Finding a crystal with a given density among crystals of space group P3m1 that contain tin

Take 8 crystals of space group P3m1 that contain tin. We look for a density of 4.44 g/cm³, with a tolerance of 0.10 g/cm³. We calculate one crystal after another with PW91 in SIESTA 5.4.2.

Before any run, we have the mean atomic mass of each candidate. It is listed below.

| candidate | mean atomic mass (u) |
|---|---|
| Ge5Sn7 | 100 |
| SiSn | 73 |
| Cu2AgSn | 88 |
| MgSnN2 | 43 |
| Si2SnC3 | 35 |
| Si2SnC5 | 29 |
| Si2SnPb5 | 151 |
| Si3Sn | 51 |

We can lean on earlier results for crystals of space group P3m1 that contain tin. In those, the density is mostly higher where the mean atomic mass is higher. So we pick candidates with that in mind. Take Si3Sn first. It gives 3.46 g/cm³. We fell short. So we pick SiSn, which has a higher mean atomic mass of 73 u. The result is 4.31 g/cm³. The last two results define a straight line. That line reaches the target near a mean atomic mass of 76 u. So we take Cu2AgSn, at 88 u, and get 8.90 g/cm³. Look at the window first. By our rule and the results, the mean atomic mass we want sits between 73 u and 88 u. Now look at what is left to try. Nothing untried lands between those two values. The nearest result came from SiSn, with 4.31 g/cm³.